The task is to find the pressure at which KYMgN2 (P-4m2) has a density of 3.047 g/cm³, to within 0.010 g/cm³. Each run uses MACE-MPA-0 in MACE 0.3.16. Runs can only be done at 0, 1, 2, 3 and 4 GPa. Nothing in between is available.

Starting at 2 GPa, the calculation returns 2.956 g/cm³. The value so far is too low. Since pressure raises the density, the next run moves to 4 GPa, which gives 3.053 g/cm³. That is close enough to the target of 3.047 g/cm³, so the search stops here after two runs.